The question was which share of Si replaced by Ge brings the formation energy of Si3N4 (Fd-3m) to −0.263 eV/atom, give or take 0.050 eV/atom. I answered it with PBE runs in CP2K 2026.2. We can only run it at 0, 16.7, 66.7, 83.3 and 100 %.

I began with a run at 0 %. It came out at −0.986 eV/atom.

My first run was at an end of the range. The value came out too low. That leaves settings on one side only, so I moved to 66.7 %. It gives −0.269 eV/atom.

This lies within the tolerance of the target. The search took two runs.